# HfB2 (P6/mmm): steering its Debye temperature with the share of Hf replaced by V

We look for the share of Hf replaced by V that gives HfB2 (P6/mmm) a Debye temperature of 747.6 K, within 20.0 K, using PET-OMAD-S calculations in UPET 0.3.1. The available runs cover 0, 33.3, 66.7 and 100 % and nothing in between.

The search opens at 100 %, where the result is 1111.3 K. An extreme setting was tried first, and the result was too high. The settings on the far side of it do not exist, so the search turns to 66.7 %. This run gives 871.5 K. The direction was right, but the step was too short. A run at 33.3 %, further along, yields 736.7 K. With the target reached within the tolerance, no further runs are needed. In total the search took three runs.